# Adjusting pressure to reach a set mean nearest-neighbour distance for TiTa2NbN4 (P2/m)

At which pressure does the mean nearest-neighbour distance of TiTa2NbN4 (P2/m) reach 2.1687 Å, within 0.0007 Å? This is answered with r2SCAN calculations in VASP 6.6.1. The accessible settings are limited to 0, 1.5, 3 and 6 GPa, and no intermediate values can be run.

The first run, at 6 GPa, gives 2.1557 Å. It is known that pressure usually brings the atoms closer together. With the current value too low, the search moves to 1.5 GPa, and the run returns 2.1658 Å. Next, a linear estimate through the last two runs gives about 0.2 GPa, so the run is made at 0 GPa, the nearest available. It gives 2.1691 Å. This meets the target of 2.1687 Å within the tolerance, and no further runs are needed after three runs.

Listed in the following table are all runs, in the order they were made.

| pressure (GPa) | mean nearest-neighbour distance (Å) |
|---|---|
| 6 | 2.1557 |
| 1.5 | 2.1658 |
| 0 | 2.1691 |